Which of 12 crystals of space group P-6m2 that contain germanium has a density of 4.24 g/cm³, within 0.10 g/cm³? The density is calculated for one candidate at a time with GFN1-xTB in tblite 0.8.0. For each candidate, the mean atomic mass is already known:

| candidate | mean atomic mass (u) |
|---|---|
| SiGe2 | 57.8 |
| GeC7 | 19.6 |
| SiGe | 50.4 |
| GeC3 | 27.2 |
| Si2GeSn | 61.9 |
| GeSn | 95.7 |
| GeC11 | 17.1 |
| Ge3Sn | 84.1 |
| GeC | 42.3 |
| Ge2Sn | 88.0 |
| Ge3C | 57.5 |
| SiGe3 | 61.5 |

Earlier results for crystals of space group P-6m2 that contain germanium show that those with a higher mean atomic mass mostly have a higher density. This guides the choice of the next candidate.

The first candidate is GeSn, with a density of 5.61 g/cm³. To bring the value down, a crystal with a lower mean atomic mass is chosen: Si2GeSn, at 61.9 u. It gives 4.17 g/cm³. This is the crystal the search was looking for, found after two runs.